**Finding a crystal with a set minimum optical phonon frequency among crystals that contain zinc**

Among 10 crystals that contain zinc, the aim was a minimum optical phonon frequency of 35.19 cm⁻¹ to within 3.00 cm⁻¹. Each candidate was calculated in turn with PBEsol in GPAW.

The volume per atom of each candidate was known from earlier calculations:

```
candidate,volume per atom (Å³)
ZnSnSb2 (I-42d),30.82
Ba2ZnN2 (I4/mmm),21.98
LuZnSn (half-Heusler),22.06
ZnAg3 (Cu3Au type),15.99
ZnHgS2 (R3m),22.21
HfZn2SnO6 (R3),11.38
MgZnTe2 (P3m1),30.52
CaZn3O4 (P3m1),13.05
ScZnAlC2 (P-4m2),13.16
ZnHgS2 (P3m1),22.23
```

The choice was guided by earlier results for crystals that contain zinc: a larger volume per atom mostly went with a lower minimum optical phonon frequency.

The first candidate was ScZnAlC2, with a minimum optical phonon frequency of 84.67 cm⁻¹. The value exceeded the target, so we moved to a larger volume per atom and took ZnHgS2 (P3m1) (22.23 Å³), which gave 38.61 cm⁻¹. This was too high, so the next candidate had a larger volume per atom: MgZnTe2, at 30.52 Å³. It gave 36.92 cm⁻¹. With this result the crystal was identified, and the search was complete.